**Search among crystals that contain phosphorus for a target bulk modulus**

This section describes a search among 9 crystals that contain phosphorus for a bulk modulus of 65 GPa, with a tolerance of 3 GPa. Calculations are performed with PBEsol in the unnamed plane-wave code, one candidate at a time. Below, each candidate is listed with its formation energy from earlier calculations.

| candidate | formation energy (eV/atom) |
|---|---|
| Lu4As3P (Pm-3m) | -1.500 |
| HgP4 (P2_1/c) | 0.028 |
| Al2In4AsP5 (Pmm2) | -0.307 |
| InBPN (R3m) | -0.212 |
| Cd2Ge2AsP3 (C2) | -0.086 |
| SbPO4 (Cmmm) | -1.380 |
| Al2Ga4P5N (C2) | -0.462 |
| InP (zinc blende) | -0.209 |
| AlGaIn4As4P2 (P1) | -0.262 |

Earlier results for crystals that contain phosphorus show that those with a higher formation energy mostly have a lower bulk modulus. This is used to guide the choice of candidates. The calculation of HgP4 is carried out first and gives 47 GPa. The last result falls short of the target. A candidate with a lower formation energy is therefore calculated: InP (-0.209 eV/atom), which yields 67 GPa. This is within the tolerance around the target of 65 GPa, so this crystal is the one sought. The search is ended after two runs.